Among 12 crystals that contain gallium, the workflow searches for one with a Debye temperature of 636.8 K within 20.0 K. The Debye temperature is obtained from PBEsol calculations in Quantum ESPRESSO, one candidate at a time.

The following table gives the mean atomic mass of every candidate, which is known in advance.

| candidate | mean atomic mass (u) |
|---|---|
| ScGaO3 (cubic perovskite) | 32.5 |
| GaAl3N4 (P-4m2) | 25.8 |
| AlGaRu2 (Heusler) | 74.7 |
| Al2GaP3 (Imm2) | 36.1 |
| AlGa2InO6 (P-3m1) | 37.7 |
| Zn2GaPN4 (I-4) | 35.9 |
| Al2GaSbAs2 (I-4m2) | 65.9 |
| ScGaCu2O4 (P-3m1) | 38.2 |
| GaIn3As3N (Pmm2) | 81.6 |
| Ga2InSb3 (Imm2) | 103.3 |
| AlGaB2N4 (Amm2) | 21.8 |
| Al2GaSb3 (P3m1) | 81.5 |

In earlier results for crystals that contain gallium, the Debye temperature mostly falls as the mean atomic mass rises, so that a higher mean atomic mass goes with a lower Debye temperature. The candidates are chosen accordingly.

The first crystal to be calculated is Al2GaSb3, and the result is 273.3 K. Because the value is too low, the search turns to ScGaCu2O4, which has a lower mean atomic mass (38.2 u). The calculation gives 456.0 K. The last result falls short of the target, so GaAl3N4 is calculated next, with a lower mean atomic mass of 25.8 u. It gives 805.8 K. The last two results, joined by a straight line, meet the target at a mean atomic mass of about 31.8 u. Of the remaining crystals, ScGaO3 (32.5 u) is closest. It gives 656.8 K. This crystal is the one that was looked for, so the search ends here.